WMoSe2S2 (P-6m2): determination of the biaxial strain in the (0001) plane that yields a specified maximum zone-centre phonon frequency without LO shift

Calculations with r2SCAN+D3(BJ) in the unnamed code were used to establish at which biaxial strain in the (0001) plane the maximum zone-centre phonon frequency without LO shift of WMoSe2S2 (P-6m2) comes to 465.20 cm⁻¹, with a tolerance of 0.60 cm⁻¹. No settings other than -1, -0.5, 0, +0.5 and +1 % are accessible in the calculations.

Starting at +1 % gave 456.94 cm⁻¹. A value that was too low was obtained with the first run, which used an extreme setting. Settings on one side only are left to be tried. +0.5 % was run next and yielded 459.88 cm⁻¹.

Joining the last two results by a straight line puts the target at roughly -0.40 %. At -0.5 %, the nearest available setting, the result was 465.51 cm⁻¹. The target of 465.20 cm⁻¹ is thereby met within the tolerance, and the search was stopped.